Screening of crystals that contain sulfur for minimum direct gap

Which of 14 crystals that contain sulfur has a minimum direct gap of 1.59 eV, within 0.05 eV? The minimum direct gap is calculated for one candidate at a time with LDA in Quantum ESPRESSO 7.5. All structures are those obtained by prior relaxation with PBEsol. Each candidate's mean atomic mass, known in advance, is given below.

```
candidate            mean atomic mass (u)
Li2CuAgS2 (P-6m2)                      42
Zn2Pb2TeSe2S (P3m1)                   108
Zn2SeS (Cm)                            60
ZnAu2SiS4 (I-4)                        77
Zn3CdHgS5 (R3m)                        67
MgZn3SeS3 (R3m)                        49
ZnCdSeS (P3m1)                         72
LaCuSO (P4/nmm)                        63
Ba2ZrS4 (I4/mmm)                       71
ZnCd5SeS5 (P2)                         72
Na5LiS6 (Amm2)                         26
Pb5Te4S (I4/mmm)                      158
La3Y3TaNbS14 (P1)                      64
MgCdS2 (P3m1)                          50
```

Earlier results for crystals that contain sulfur show that those with a higher mean atomic mass mostly have a smaller minimum direct gap, which guides the choice of candidates. The first candidate, Zn2Pb2TeSe2S, gives a minimum direct gap of 1.13 eV. Since the value is too low, ZnAu2SiS4 follows, with its lower mean atomic mass of 77 u. The result is 0.53 eV. With ZnAu2SiS4 the result moved away from the target, so mean atomic mass is an imperfect guide. To raise the result, Na5LiS6, with a lower mean atomic mass of 26 u, is calculated next: 1.56 eV. This meets the target of 1.59 eV within the tolerance, so the crystal is the one looked for.